Among 10 crystals with the Heusler structure that contain cobalt, one with a lattice parameter a of 5.684 Å, within 0.010 Å, is to be found. Candidates are calculated one at a time with PET-OMat-S in UPET 0.3.1. The candidates, with their known mean atomic mass:

| candidate | mean atomic mass (u) |
|---|---|
| VCo2Sn | 71.9 |
| MnCo2Ge | 61.4 |
| InFeCo2 | 72.1 |
| GaFeCo2 | 60.9 |
| FeCo2Sn | 73.1 |
| NbCo2Ag | 79.7 |
| AlFeCo2 | 50.2 |
| MnAlCo2 | 49.9 |
| GaFe2Co | 60.1 |
| GaCoW2 | 124.1 |

The choice was guided by earlier results for crystals with the Heusler structure that contain cobalt: where the mean atomic mass is higher, the lattice parameter a is mostly larger as well.

NbCo2Ag is calculated first. Its lattice parameter a comes out as 6.049 Å. To bring the result down, MnAlCo2 is calculated next, with a lower mean atomic mass of 49.9 u. It gives 5.685 Å. With this, a crystal matching the target of 5.684 Å is identified. The search ends here.